### Finding the strain along [110] under uniaxial stress that gives SrNbO3 (cubic perovskite) a chosen mean nearest-neighbour distance

We want the mean nearest-neighbour distance of SrNbO3 (cubic perovskite) at 2.1731 Å, within 0.0006 Å. Calculations with PET-OMAD-S in UPET 0.3.1 tell us which strain along [110] under uniaxial stress achieves this. We restrict the search to -1.5, -1, -0.5 and 0 %, since these are the only settings at which a run is possible.

We start with 0 % and obtain 2.1766 Å. The last value is too high, and stretching a crystal usually moves its atoms apart. So we step to -1 %, where the calculation returns 2.1689 Å. A straight line through the last two runs reaches the target at about -0.45 %. The nearest available setting is -0.5 %, which gives 2.1727 Å. This result meets the target within the tolerance, and the search ends.